Question: at which strain along [1-100] under uniaxial stress does Si4GeSn (P3m1) reach a uniaxial stress of 1.29 GPa, to within 0.20 GPa? The answer comes from PBE calculations run in the unnamed plane-wave code. Runs exist for -1.5, -0.75, +0.75 and +1.5 % and for no other settings.

A first calculation at +0.75 % comes out at 0.92 GPa. The value so far is too low. Since more stretching needs more tensile stress, the next setting to try is +1.5 %, which gives 1.83 GPa. The search ends without a match. The target of 1.29 GPa falls between the results for +0.75 % and +1.5 %, two neighbouring settings, and neither comes close enough. The nearest is +0.75 % at 0.92 GPa, and a linear estimate puts the target at about +1.05 %.